## Sr2ZrHfO6 (I4/m): setting the density by way of the biaxial strain in the (110) plane

The question here is at which biaxial strain in the (110) plane the density of Sr2ZrHfO6 (I4/m) reaches 6.76 g/cm³, within 0.03 g/cm³, and we answer it with PBEsol calculations in Quantum ESPRESSO. We're limited here, because the only settings available for a run are -3, -1.5, 0, +1.5 and +3 %.

We start at +3 %, which gives 6.32 g/cm³.

What we have so far is too low. Physics helps here: stretching a crystal usually lowers its density. Following that, the next setting is +1.5 %, and it gives 6.46 g/cm³.

Following a straight line through the last two results lands us near −1.7 %. Running at the closest setting, −1.5 %, we get 6.75 g/cm³.

This lands close enough to 6.76 g/cm³, so we are done after three runs.